We seek the shear strain between [1-100] and [11-20] at which SnSe2 (CdI2 type) has a band gap of 0.48 eV, within 0.01 eV. The answer comes from r2SCAN+D3(BJ) calculations in VASP. All structures were first relaxed with PBE+D3(BJ). The calculations here used those structures. Only the settings 0, +1.5, +3 and +4.5 % are available for runs.

The first run, at 0 %, gives 0.61 eV. The search started from an extreme setting. That run gave a value that was too high. All remaining settings therefore lie on one side. The next choice was +3 %, which gave 0.48 eV. This meets the target of 0.48 eV within the tolerance. The search ends after two runs.